H4C5 (P2_1/c): finding the pressure that gives the wanted lattice parameter b

I looked for the pressure that gives H4C5 (P2_1/c) a lattice parameter b of 5.79 Å, allowing 0.01 Å either way. The calculations use rVV10 in the unnamed plane-wave code. The available runs cover 0, 0.5, 1 and 1.5 GPa and nothing in between.

Starting at 0 GPa, I obtain 5.88 Å. With the value too high, I used what is known from physics: pressure usually shortens the lattice parameters. That pointed me to 1 GPa, and the run gave 5.76 Å.

The target lies between the results at 0 GPa and 1 GPa, so I run 0.5 GPa, between them. It gives 5.81 Å. Neither 0.5 GPa nor 1 GPa gives a result within the tolerance, although these neighbouring settings bracket the target of 5.79 Å. 0.5 GPa is the closer of the two, with 5.81 Å. If the value changes linearly between them, the target lies at about 0.70 GPa.